Calculations with LDA in CP2K 2026.2 are used to find, among 11 crystals of space group I4/mmm, a crystal with a density of states near the Fermi level of 0.548 states/eV per atom, within 0.030 states/eV per atom. The candidates are treated one at a time. The crystal structures used in these calculations had previously been relaxed with PBEsol.

The mean atomic mass of each candidate is already known and is listed in the following table.

| candidate | mean atomic mass (u) |
|---|---|
| Co2NiSi6 | 38.34 |
| YMg2PO2 | 33.41 |
| ZrFe2Sn2 | 88.07 |
| Zr2Cu | 82.00 |
| MnGaNi2 | 60.51 |
| LaCo2P2 | 63.74 |
| ScNi2Si2 | 43.70 |
| MoSi2 | 50.71 |
| Al3InAs4 | 61.93 |
| TlNi2S2 | 77.18 |
| YSc2N3 | 36.81 |

Earlier results for crystals of space group I4/mmm show that those with a higher mean atomic mass mostly also have a higher density of states near the Fermi level. This tendency guides the choice of candidates here.

The first candidate is MnGaNi2, with a density of states near the Fermi level of 0.447 states/eV per atom.

This value is too low, so a crystal with a higher mean atomic mass is considered next: LaCo2P2, whose mean atomic mass is 63.74 u. It gives 0.741 states/eV per atom.

To lower the result, a candidate with a lower mean atomic mass is selected, namely Al3InAs4 (61.93 u). It yields 0.490 states/eV per atom.

Judging from the results and the rule that guided the search, the wanted crystal should have a mean atomic mass between 61.93 u and 63.74 u. Since no untried candidate falls in this range, the search stops at this point. In all, three runs were made. The closest was Al3InAs4, at 0.490 states/eV per atom, compared with a target of 0.548 states/eV per atom.